Goal: find the strain along [11-20] under uniaxial stress at which the uniaxial stress of Li2TaNbO6 (R-3) reaches -6.42 GPa, within 0.60 GPa. Calculations with PET-MAD-S 1.6 in UPET 0.3.1 answer this. Runs are possible only at -3, -1.5, +1.5 and +3 %.

At +3 % the result is 6.33 GPa. Current result too high, and more stretching needs more tensile stress, so the search moves to +1.5 %. Result: 3.18 GPa.

Drawing a straight line through the last two results puts the target near -3.1 %. Next run at -3 %, the nearest available, gives -6.53 GPa. The search ends with this run, as the result lies within the tolerance.